The strain along [11-20] under uniaxial stress required for a set volume per atom in Mo2TeSeS2 (P3m1)

Exercise: at which strain along [11-20] under uniaxial stress does the volume per atom of Mo2TeSeS2 (P3m1) reach 19.08 Å³, within 0.03 Å³? We answer this with PBE+D3(BJ) calculations in GPAW 26.7.0. Consider only -2, -1, 0, +1 and +2 %, since runs at any other setting are not possible here.

Start with -1 %. The result is 19.20 Å³. With the value too high, the next setting is chosen on the side indicated by the fact that stretching a crystal usually gives it more volume. This is -2 %, and the result is 19.07 Å³. This meets the target of 19.08 Å³ within the tolerance. The search ends after two runs. The exact value 19.08 Å³ corresponds, by interpolation between runs, to about -1.92 %.